The aim was to find the strain along [1-100] under uniaxial stress at which PrCuO2 (R-3m) has a volume per atom of 18.037 Å³, to within 0.020 Å³, using PET-OMat-S calculations in UPET 0.3.1. The available runs are restricted to -2, -1, 0 and +2 %, and intermediate settings were not computed.

At 0 %, the starting point, the result is 17.842 Å³.

So far the result is too low. Because stretching a crystal usually gives it more volume, the search continued with +2 % and obtained 18.028 Å³. The target, 18.037 Å³, is thus reached within the tolerance after two runs, and the search ends.